# Search among crystals of space group P6_3/mmc for a specified maximum zone-centre phonon frequency without LO shift

Among 10 crystals of space group P6_3/mmc, a crystal with a maximum zone-centre phonon frequency without LO shift of 141 cm⁻¹ ± 20 cm⁻¹ is sought. Candidates are calculated one after another using VASP at the PBEsol level.

The mean nearest-neighbour distance of each candidate is known from earlier calculations and is listed below.

<table>
<tr><th>candidate</th><th>mean nearest-neighbour distance (Å)</th></tr>
<tr><td>K3Bi</td><td>3.57</td></tr>
<tr><td>Hf2SN2</td><td>2.23</td></tr>
<tr><td>ThSi</td><td>2.90</td></tr>
<tr><td>MnNiSn</td><td>2.55</td></tr>
<tr><td>BaAuAs</td><td>2.89</td></tr>
<tr><td>Ir2CS</td><td>2.26</td></tr>
<tr><td>CaAgAs</td><td>2.77</td></tr>
<tr><td>Na3Bi</td><td>3.16</td></tr>
<tr><td>ScAl3C3</td><td>2.06</td></tr>
<tr><td>CsMgI3</td><td>3.13</td></tr>
</table>

For crystals of space group P6_3/mmc, earlier results indicate that the maximum zone-centre phonon frequency without LO shift is mostly lower where the mean nearest-neighbour distance is larger. The candidates are chosen on this basis.

The search begins with MnNiSn, giving 248 cm⁻¹.

Since the value was above the target, CaAgAs was tried next, with a larger mean nearest-neighbour distance of 2.77 Å. The result was 230 cm⁻¹.

To bring the value down, the search moved to a larger mean nearest-neighbour distance: ThSi, with 2.90 Å, gave 260 cm⁻¹.

Against the expected trend, ThSi moved the value further from the target. Factors other than the mean nearest-neighbour distance therefore play a part, and the search goes on. As the last result is too high, CsMgI3, with a larger mean nearest-neighbour distance (3.13 Å), was calculated next and gave 273 cm⁻¹.

This step, with CsMgI3, went the wrong way despite the rule of thumb, and the mean nearest-neighbour distance alone clearly does not settle the matter. The search is continued. To bring the value down, the search moved to a larger mean nearest-neighbour distance: K3Bi, with 3.57 Å, gave 124 cm⁻¹.

The target of 141 cm⁻¹ is thereby met within the tolerance, and this crystal is identified as the one sought.